We look for the biaxial strain in the (001) plane at which the volume per atom of NiSi2 (I4/mcm) equals 12.528 Å³, allowing a tolerance of 0.020 Å³. The answer comes from calculations with PBEsol in GPAW. Keep in mind that runs exist only for 0, +0.8, +1.6 and +2.4 %, so the answer must be one of these settings.

The first run, at 0 %, gives 12.245 Å³.

Because stretching a crystal usually gives it more volume, a result that is too low tells us which side to search on. The next run uses +0.8 % and gives 12.385 Å³.

The last two results, joined by a straight line, reach the target at about +1.62 %. Taking the nearest available setting, +1.6 %, gives 12.529 Å³.

This meets the target within the tolerance, and the search stops after three runs.